### The bulk modulus across crystals that contain molybdenum: a search for one value

We search 13 crystals that contain molybdenum for a bulk modulus of 239 GPa, within 5 GPa, calculating one candidate at a time with PET-OMAD-S in UPET.

Earlier calculations give the volume per atom of each candidate:

| candidate | volume per atom (Å³) |
|---|---|
| HfMo2N3 (P-3m1) | 10.37 |
| VMoN2 (R-3m) | 9.16 |
| Rh5Mo (P-62m) | 13.66 |
| WMoO6 (P4/nmm) | 13.95 |
| Hf4Mo2CN5 (P-3m1) | 10.91 |
| NbMo5 (Cmmm) | 15.65 |
| WMoB4 (R-3m) | 9.04 |
| GaMo6Sb (Pm-3) | 15.50 |
| TaWMo10 (I4/mmm) | 15.52 |
| Ti2MoCN2 (P3m1) | 9.64 |
| Ti2NbMoN2 (Imm2) | 12.42 |
| WMo2C3 (P-6m2) | 10.22 |
| TiMo3CN (Imm2) | 11.95 |

Among crystals that contain molybdenum, a larger volume per atom mostly goes with a lower bulk modulus, according to earlier results. This guides our next pick.

We begin the search with GaMo6Sb and obtain 231 GPa. Since the value lies below the target, we move to a smaller volume per atom and take WMoO6, at 13.95 Å³. It yields 141 GPa. Contrary to the rule of thumb, WMoO6 takes us further from the target. Clearly, the volume per atom is not all that counts. Since the value lies below the target, we move to a smaller volume per atom and take Ti2MoCN2, at 9.64 Å³. It yields 269 GPa. Linear estimate: a volume per atom of about 10.65 Å³. Among the remaining crystals, Hf4Mo2CN5 (10.91 Å³) comes nearest, and its result is 272 GPa. The result for Hf4Mo2CN5 moves away from the target, against the rule of thumb, so the volume per atom does not decide everything. We need a lower value, so we choose TiMo3CN, with a larger volume per atom of 11.95 Å³. Its result is 238 GPa. That value matches the target, 239 GPa, and the search ends after five runs.